The task is to find which of 12 sheets that contain chlorine has an electron affinity of 5.089 eV, within 0.100 eV. The electron affinity is calculated for one candidate at a time with PBE+D3(BJ) in the unnamed plane-wave code. Earlier calculations have already provided the mean nearest-neighbour distance of these candidates. They are listed here.

\begin{tabular}{lrr}
\hline
candidate & form & mean nearest-neighbour distance (Å) \\
\hline
LuYCl6 & single layer & 2.60 \\
Re3Se4Cl & single layer & 2.48 \\
Zr2TiSnN4Cl4 & single layer & 2.20 \\
NiCl2 & 2 layers & 2.39 \\
PdPtCl4 & 2 layers & 2.31 \\
AlCl3 & single layer & 2.33 \\
CuCl2 & single layer & 2.28 \\
MgCdCl4 & 5 layers & 2.54 \\
GaTeCl & single layer & 2.35 \\
NaNbCl6 & 2 layers & 2.42 \\
LiBiBr2Cl2 & 2 layers & 2.66 \\
MgCl2 & parallel, Cl over Mg & 2.51 \\
\hline
\end{tabular}

To choose the next candidate, the workflow relies on earlier results for sheets that contain chlorine: in these, a larger mean nearest-neighbour distance mostly comes with a smaller electron affinity.

1. The search begins with Zr2TiSnN4Cl4, whose electron affinity is 5.219 eV.
2. Since the value is too high, we pick CuCl2, whose mean nearest-neighbour distance is larger at 2.28 Å. The calculation gives 6.349 eV.
3. With CuCl2, the value moved away from the target instead of toward it. The mean nearest-neighbour distance alone does not decide the outcome, and we continue. Since the value is too high, we pick NaNbCl6, whose mean nearest-neighbour distance is larger at 2.42 Å. The calculation gives 5.355 eV.
4. From a straight line through the last two points, the target should lie near a mean nearest-neighbour distance of 2.46 Å. Among the remaining candidates, Re3Se4Cl (2.48 Å) is closest, and it yields 5.134 eV.

This is the crystal the search was looking for.